Which of the crystals that contain sulfur has the wanted maximum zone-centre phonon frequency without LO shift

We search 10 crystals that contain sulfur for a maximum zone-centre phonon frequency without LO shift of 513.9 cm⁻¹, with a tolerance of 10.0 cm⁻¹. Candidates are calculated one by one using rVV10 in the unnamed plane-wave code.

Below, the candidates are listed with their known mean atomic mass.

| candidate | structure | mean atomic mass (u) |
|---|---|---|
| W2Mo2Se3S5 | P3m1 | 79.7 |
| GaInSeS | P-6m2 | 73.9 |
| SnS2 | P6_3/mmc | 60.9 |
| Hg2SeS | P4/mmm | 128.1 |
| ZnS | rock salt | 48.7 |
| Hf3SeS5 | R3 | 86.1 |
| TiS5 | Cmcm | 34.7 |
| WMoS6 | Amm2 | 59.0 |
| Ti2CS2 | I4/mmm | 34.4 |
| H3C3S | P2_1/c | 10.2 |

Earlier results for crystals that contain sulfur suggest a rule. Those with a higher mean atomic mass mostly show a lower maximum zone-centre phonon frequency without LO shift, and this steers the choice.

The first candidate is GaInSeS. Its maximum zone-centre phonon frequency without LO shift comes out as 300.5 cm⁻¹.

The value is too low. SnS2, with a lower mean atomic mass of 60.9 u, comes next and gives 321.8 cm⁻¹.

The result falls short of the target. We pick a crystal with a lower mean atomic mass, ZnS at 48.7 u, and obtain 32.8 cm⁻¹.

The result for ZnS moved away from the target, against the rule of thumb. The mean atomic mass is therefore not all that counts, and the search goes on. We need a higher value and therefore a lower mean atomic mass. The next candidate, Ti2CS2 (34.4 u), yields 544.8 cm⁻¹.

The last two results, joined by a straight line, point to a mean atomic mass near 35.3 u. Running TiS5, whose mean atomic mass of 34.7 u is the nearest among those left, gives 518.0 cm⁻¹.

The result matches the target of 513.9 cm⁻¹, so this is the crystal sought. The search ends after five runs.